The aim is a lattice parameter a of 7.38 Å for WO3 (P6/mmm), within 0.01 Å. The pressure required is searched for with PBE in VASP. No settings other than 0, 5, 10 and 20 GPa were considered in the runs.

The search is started at 0 GPa, which gives 7.46 Å. It is known that pressure usually shortens the lattice parameters. As the current value is too high, 10 GPa is run next and gives 7.32 Å. From the last two runs, a straight line suggests about 5.7 GPa. The closest setting available is 5 GPa, which yields 7.39 Å. The target of 7.38 Å is met within the tolerance, and the search is stopped.